### Strain along [100] under uniaxial stress as a control on the band gap of Al5InN6 (Cm)

We search for the strain along [100] under uniaxial stress that brings the band gap of Al5InN6 (Cm) to 2.545 eV, with a tolerance of 0.005 eV. Each run uses PBEsol in VASP. Only the settings -1.5, -1, -0.5 and 0 % are available for runs.

At -0.5 %, the first calculation yields 2.483 eV. Since the value is too low and the direction is unknown, we try 0 %. This gives 2.452 eV.

The linear estimate from the last two runs is about -1.50 %. We use the closest setting, -1.5 %, and get 2.543 eV. The result lies within the tolerance, and the target of 2.545 eV is met after three runs.